This search looked for the pressure that brought the lattice parameter a of KInP2S7 (C2) to 8.6903 Å, within 0.0070 Å, using PBEsol calculations in the unnamed code. The settings open to the runs were limited to 0, 0.5, 1 and 2 GPa.

The search began at 0 GPa, which gave 8.7671 Å.

At this point the result was too high. It is known that pressure usually shortens the lattice parameters, so the search moved to 0.5 GPa. This gave 8.7306 Å.

The straight line through the two latest points met the target at about 1.05 GPa. At 1 GPa, the nearest available setting, the result was 8.6906 Å.

Since this lay within the tolerance, the search was complete.